Which of 13 crystals that contain lead has a maximum zone-centre phonon frequency without LO shift of 310 cm⁻¹, within 20 cm⁻¹? The maximum zone-centre phonon frequency without LO shift was calculated for one candidate at a time with PET-OMAD-S in UPET. The table below lists the mean atomic mass of each candidate, which is already known.

```
candidate          structure  mean atomic mass (u)
GePb6C5                 Pmm2                 114.7
SnPbTe2               P4/nmm                 145.3
TlPbBr3                 R-3c                 130.3
Pb5Te4S               I4/mmm                 157.8
PtRhPb4                 I422                 187.8
Si4PbC5                 P3m1                  38.0
CaAl2SiPb               P3m1                  65.9
YCdPb           half-Heusler                 136.2
TaGe2Pb                P-4m2                 133.4
Pt3PbS4                 Pmmm                 115.1
CsPbF3      cubic perovskite                  79.4
CaPbS2                P4/mmm                  77.8
Ca4Ag2PbBi              R-3m                  99.0
```

Within crystals that contain lead, the mean atomic mass and the maximum zone-centre phonon frequency without LO shift have mostly moved in opposite directions in earlier results, those with a higher mean atomic mass having a lower maximum zone-centre phonon frequency without LO shift. The next candidate is chosen accordingly. The value obtained for CsPbF3, the starting candidate, is 181 cm⁻¹. To raise the result, a candidate with a lower mean atomic mass is needed. CaAl2SiPb, at 65.9 u, gives 321 cm⁻¹. The result falls within the tolerance, so this crystal is the one that was looked for, and the search ends after two runs.